Using the unnamed code and HSE06, we search for the share of Mg replaced by Sb at which MgSiN2 (Pna2_1) reaches a lattice parameter c of 5.1209 Å within 0.0070 Å. Calculations are available only at the following settings: 0, 6.25, 12.5 and 25 %.

The first run, at 6.25 %, gives 5.0163 Å.

This is too low. With one point we cannot tell which way to go, so a second run is made at 25 %. It gives 5.1200 Å.

This is within the tolerance, so the search ends.